**A crystal with a target mean nearest-neighbour distance from a set of crystals of four elements**

The aim is to find which of 11 crystals of four elements has a mean nearest-neighbour distance of 2.8537 Å, within 0.0300 Å. The mean nearest-neighbour distance is calculated with PBEsol in VASP 6.6.1, one candidate at a time. For all candidates, the mean atomic mass is known beforehand:

```
candidate           mean atomic mass (u)
MnFeCoPd (Pmmm)                       69
AlGa3AsP3 (P3m1)                      50
Hg4Te2SeS (Aem2)                     146
WSiSn2O8 (R3m)                        48
MgZnCdO3 (Cm)                         42
Ge4SnTe4Se (Cm)                      100
Hf2TiC2N (P-3m1)                      74
CuAg4AuSn2 (Amm2)                    116
YTaNi2Sn2 (R3m)                      104
CsSnI2Br (Imma)                      117
Zr2SnPbO6 (P4/mmm)                    60
```

Among crystals of four elements, a higher mean atomic mass has mostly gone with a larger mean nearest-neighbour distance in earlier results. The search uses this as a guide.

1. First, MgZnCdO3 is calculated: 2.0061 Å.
2. This is too low, so a crystal with a higher mean atomic mass is next: CuAg4AuSn2, at 116 u. It gives 2.8491 Å.

The result meets the target of 2.8537 Å within tolerance, and the search ends with this crystal after two runs.